Setting the film height of WMoS4 (single layer) by adjusting the biaxial strain in its plane

Using PBEsol in VASP 6.6.1, we look for the biaxial strain in its plane that brings the film height of WMoS4 (single layer) to 3.08 Å, within 0.01 Å. Only the settings 0, +1, +2 and +4 % are available for runs.

At +1 %, the first value obtained is 3.10 Å. This is above the target. With only one point, the direction is not yet clear, so we try +4 % next, which gives 3.04 Å.

From a straight line through the last two runs, the target should lie near +2.0 %. A run at +2 %, the nearest setting on offer, gives 3.08 Å. That is close enough to the target of 3.08 Å, and the search stops after three runs.